For NbMoN2 (P-6m2), the task is to find the thickness of a film with (11-20) faces at which the surface energy equals 2.19 J/m² to within 0.01 J/m². The runs below are PBEsol calculations done in GPAW. Calculations are available at 4.4, 5.9, 7.3 and 8.8 Å and at no other settings.

The search begins with a run at 7.3 Å, which gives 2.03 J/m². This is too low, and a single run does not show which way to go. So a second run is made at 8.8 Å. It gives 1.97 J/m². The value moved in the wrong direction, so we try 4.4 Å, on the opposite side. It gives 2.19 J/m². That is close enough to 2.19 J/m², and no further runs are needed.

For reference, the following table collects every run from this section in the order they were made.

```
thickness (Å)  surface energy (J/m²)
7.3                             2.03
8.8                             1.97
4.4                             2.19
```